Goal for LiAlO2 (R-3m): find the pressure that gives a mean nearest-neighbour distance of 1.9592 Å, to within 0.0020 Å. Runs are done in Quantum ESPRESSO at the PBE level. Runs can be done only at 0, 3, 6 and 12 GPa.

Beginning with 0 GPa, the value comes out at 1.9807 Å.

Current value too high. As pressure usually brings the atoms closer together, 6 GPa is the setting to try now. It gives 1.9585 Å. Target reached, and the search ends after two runs.